Here there are 9 crystals of four elements, and the goal is the one whose minimum direct gap comes to 1.9 eV, within 0.2 eV. Each candidate is calculated separately with vdW-DF3-opt1, using Quantum ESPRESSO. The starting point is a set of structures relaxed with HSE06+D3, a different method from the one behind these results. We already know the mean atomic mass of all the candidates:

```
candidate    structure  mean atomic mass (u)
H4CSN2          P2_1/c                    10
Al2Bi2Te3S3         Pm                    95
In2Bi2Te3S3         Pm                   113
Bi2Sb2Te3S3         Pm                   114
Mg2In2Te2S3      P-3m1                    70
Mg2Sc2Te2S3      P-3m1                    54
Mg2Ga2Te2S3      P-3m1                    60
Y2Bi2Te3S3          Pm                   107
SiH9C3Cl        P2_1/m                     8
```

Among earlier results for crystals of four elements, those with a higher mean atomic mass mostly have a smaller minimum direct gap, so that is what guides the choice here.

1. We start with SiH9C3Cl, and its minimum direct gap comes out as 5.7 eV.
2. We're above the target, so we pick Al2Bi2Te3S3, whose mean atomic mass of 95 u is higher. That gives 0.6 eV.
3. Drawing a straight line through the last two points, the target should sit near a mean atomic mass of 73 u. The closest remaining candidate is Mg2In2Te2S3, at 70 u, which gives 1.4 eV.
4. The linear estimate from the last two results is a mean atomic mass of about 54 u. Of those left, Mg2Sc2Te2S3 is nearest, with 54 u, and it comes out at 1.9 eV.

So the search stops here, since this crystal is the one we were after, found after four runs.